The Debye temperature of NaCl (rock salt) should come to 240.8 K, within 7.0 K. Runs with PBE in VASP 6.6.1 search for the share of Cl replaced by I that gives it. We can run at 0, 25, 75 and 100 % only.

A first run at 0 % yields 306.7 K.

Because the first run already sits at the end of the available range and its result is too high, the search continues on the one remaining side with 75 %, which yields 175.9 K.

Drawing a straight line through the last two results puts the target near 38 %. The closest available setting is 25 %, which gives 240.3 K.

The result is within tolerance, which ends the search after three runs.

In order of execution, the runs described above were:

| share replaced (%) | elastic Debye temperature (K) |
|---|---|
| 0 | 306.7 |
| 75 | 175.9 |
| 25 | 240.3 |